Among 8 films that contain hydrogen, one is sought whose electron affinity is 3.34 eV, within 0.08 eV. Each candidate is calculated in turn, using r2SCAN in VASP 6.6.1. The table below lists the band gap of each candidate. These values come from earlier calculations.

| candidate | crystal structure | film | band gap (eV) |
|---|---|---|---|
| K2HBrO(100) | P2_1/m | 12.6 Å | 4.009 |
| Si2Ge2H(0001) | – | 13 Å, H-capped, H at the surface | 0.932 |
| Li4PH(001) | I4_1/a | 9.0 Å | 1.831 |
| Li4HN(001) | I4_1/a | 12.3 Å | 1.214 |
| SrCaOsH6(110) | F-43m | 10.4 Å | 2.308 |
| NaHO(010) | P2_1/m | 8.4 Å | 3.266 |
| H4BrN(110) | P-43m | 8.4 Å | 4.340 |
| LiH(001) | rock salt | 16.1 Å | 2.899 |

Among films that contain hydrogen, the band gap and the electron affinity mostly move in opposite directions. So a larger band gap points to a smaller electron affinity. This guides the next choice. First, NaHO(010) is calculated. The result is 1.19 eV. This falls short of the target. The next crystal, Si2Ge2H(0001), has a smaller band gap of 0.932 eV. Its result is 3.56 eV. A straight line through the last two results puts the target at a band gap of about 1.149 eV. Of the candidates left, Li4HN(001) comes nearest, at 1.214 eV. It gives 1.22 eV. The search ended without a match. From the results so far and the search rule, the wanted crystal should have a band gap between 0.932 eV and 1.214 eV. None of the untried candidates lies in that range. The closest result was that of Si2Ge2H(0001), with 3.56 eV.